The question was at which share of Se replaced by S the maximum zone-centre vibration frequency of SnSe (rock salt) reaches 105 cm⁻¹, within 1 cm⁻¹. I answered it with PET-OMat-S calculations in UPET 0.3.1. Runs are possible at 0, 25, 50, 75 and 100 % and at no setting in between.

The first run, at 0 %, gave 79 cm⁻¹. After the first result came back too low at an end of the range, the search could only go one way. 50 % was next in line and returned 98 cm⁻¹. The last two runs, joined by a straight line, point to roughly 68 %. I used 75 %, the closest available, and it gave 105 cm⁻¹. This lands close enough to the target of 105 cm⁻¹, and the search ended after three runs.

For reference, here are all of these runs in a table, in the order they were done.

| share replaced (%) | max. vibration at Γ (cm⁻¹) |
|---|---|
| 0 | 79 |
| 50 | 98 |
| 75 | 105 |